The aim is to find the biaxial strain in the (001) plane at which the density of MnFe4Co2 (Fmm2) reaches 8.087 g/cm³, within 0.010 g/cm³, using PBE calculations in Quantum ESPRESSO. Runs are possible only at the following settings: -0.8, 0, +0.8 and +1.6 %.

A first run at +0.8 % comes out at 8.171 g/cm³. At present the value is too high. Physics tells us that stretching a crystal usually lowers its density, so +1.6 % comes next. Its result is 8.087 g/cm³. Here the result falls within the tolerance around the target 8.087 g/cm³, and the search ends.